Biaxial strain in the (001) plane needed for TaNbN2 (C2/m) to reach a target strain normal to the plane

The objective was a strain normal to the plane of 2.1 % (tolerance 0.2 %) for TaNbN2 (C2/m), adjusted through the biaxial strain in the (001) plane. Runs were done in VASP with PBEsol. Runs were restricted to -3, -1.5, +1.5 and +3 %.

The starting point was +1.5 %. The result was -0.9 %. The last result was too low. The next setting, -1.5 %, was chosen on the side indicated by the fact that a crystal that is stretched in a plane usually gets thinner across it. It gave 1.0 %. By linear estimate from the two latest runs, the target lay near -3.2 %. The next run used -3 % and gave 2.1 %. The result met the target of 2.1 % within the tolerance, so no further runs were made.

The runs described above are listed below in the order in which they were carried out.

```
strain (%)  normal strain (%)
1.5                      -0.9
-1.5                      1.0
-3                        2.1
```